**Dependence of the volume per atom of BaMoO3 (cubic perovskite) on the biaxial strain in the (110) plane**

Calculations with PBEsol, performed in VASP, are used to find the biaxial strain in the (110) plane at which BaMoO3 (cubic perovskite) has a volume per atom of 13.055 Å³, allowing a deviation of 0.020 Å³. Calculations are available only at the settings 0, +1, +2 and +3 %.

A first calculation at 0 % gives a value of 12.907 Å³.

At this stage the value was too low. It is known that stretching a crystal usually gives it more volume. The search therefore turned to +1 %, and the result was 13.048 Å³. This is close enough to the target of 13.055 Å³, and the search stops.